Target: a minimum direct gap of 1.4 eV for MgGeN2 (R3m), within 0.1 eV, to be reached by adjusting the pressure. Runs use HSE06 in VASP. The crystal structures had been relaxed with PBEsol before these calculations. Calculations are available at 0, 5, 10 and 15 GPa and at no other settings.

At 10 GPa the result is 1.7 eV. The value is above the target. A single run says nothing about direction, so 0 GPa is tried as well and gives 1.4 eV. Close enough to 1.4 eV, and the search stops here.